Biaxial strain in the (10-10) plane as a route to a target strain normal to the plane in Al2Ga6TeSe7 (P3m1)

At which biaxial strain in the (10-10) plane does the strain normal to the plane of Al2Ga6TeSe7 (P3m1) reach 0.3 %, within 0.1 %? Calculations with SevenNet-l3i5+D3(BJ) in SevenNet 0.13.0 answer this. Runs could be performed at -1, -0.5, +0.5 and +1 % and at no other settings.

At +1 %, the first run yields -0.5 %. The value so far was too low. Since a crystal that is stretched in a plane usually gets thinner across it, the next run moved to -0.5 %, which gave 0.3 %. The result falls within the tolerance, which concluded the search.